The task is to find a strain along [0001] under uniaxial stress for CrSi2 (P6_422). At that strain along [0001] under uniaxial stress, the volume per atom should be 11.732 Å³, within 0.010 Å³. Calculations with r2SCAN in the unnamed plane-wave code answer this. The settings at which a calculation may be performed are restricted to -1.2, 0, +1.2 and +2.4 %.

The search begins at -1.2 %. There the value is 11.498 Å³.

So far the result was too low. It is known that stretching a crystal usually gives it more volume. That pointed to 0 % as the next setting. The run gave 11.576 Å³.

A linear estimate puts the target near +2.4 %. The nearest setting available is +2.4 %. There the result is 11.739 Å³.

The target is met within the tolerance. That ends the search after three runs.